We search 16 crystals that contain indium for a minimum direct gap of 0.76 eV, within 0.10 eV, calculating one candidate at a time with PBE in VASP 6.6.1.

Earlier calculations provide the formation energy for each of the candidates, which we collect in the table below.

```
candidate,formation energy (eV/atom)
LaIn2BO6 (R32),-1.9357
Sc2GaInS6 (R3),-1.1472
InTl2AuCl6 (P-3m1),-0.8375
AlGaIn4P6 (Pm),-0.3111
Sc6InN7 (R-3m),-1.5826
AlGaIn2P4 (P-4m2),-0.3588
Al7InAs3P5 (Cm),-0.5211
Sc3In3B2N8 (P3m1),-0.3961
AlGa4InN6 (Cm),-0.5080
GaInTl2Se4 (I-42m),-0.5448
CaLiInF6 (P-31c),-3.0892
AlIn2N3 (I-4m2),-0.3360
Al2Ga2InSb5 (Cm),-0.1483
AlInSi2O7 (C2/m),-2.5392
InAlN2 (Pna2_1),-0.6434
LuIn3O6 (R3),-2.0766
```

Earlier results for crystals that contain indium show that those with a higher formation energy mostly have a smaller minimum direct gap, and we use this to guide the choice of the next candidate. The search starts with InTl2AuCl6, for which the result is 2.11 eV. The result is too high, so we pick Al2Ga2InSb5, which has a higher formation energy of -0.1483 eV/atom. Its calculation gives 0.20 eV. On a straight line through the last two points, the target corresponds to a formation energy of about -0.3504 eV/atom. We therefore take AlGaIn2P4, whose formation energy of -0.3588 eV/atom is the closest left, and obtain 1.14 eV. A straight line through the last two results puts the target at a formation energy of about -0.2737 eV/atom. Of the candidates left, AlGaIn4P6 comes nearest with -0.3111 eV/atom, and it gives 0.81 eV. We have therefore found the crystal in question and can stop here.